Among 12 crystals of three elements, one is sought whose longitudinal speed of sound equals 6.292 km/s within 0.100 km/s. The candidates are calculated one after the other with HSE06 in the unnamed plane-wave code.

The following table gives the mean atomic mass of all candidates, as known beforehand.

```
candidate  structure  mean atomic mass (u)
Al5InP6         C222                    36
Y3AlO          Pm-3m                    62
Nb2CuSi2        Immm                    61
NbMoSi4       P4/mmm                    50
VSnO4           Cmmm                    39
HfV3Co4        Im-3m                    71
Nb6CoRh         Pm-3                    90
Sr2MnO3         Immm                    46
In3BN4         P-43m                    51
GaFeCo2      Heusler                    61
Ti3MoN4        P-6m2                    37
Zr4Si3Ge5         Cm                    68
```

Among crystals of three elements, the longitudinal speed of sound has in earlier results mostly fallen as the mean atomic mass rises, and the search is guided accordingly.

The first candidate is Ti3MoN4, whose longitudinal speed of sound comes out as 9.559 km/s. The result lies above the target. The next choice is therefore HfV3Co4, whose mean atomic mass of 71 u is higher. Its result is 5.768 km/s. The last two results suggest, by a linear estimate, a mean atomic mass of about 66 u. Zr4Si3Ge5 is closest among those left, at 68 u. It yields 6.226 km/s. This crystal is therefore the one sought, and the search ends.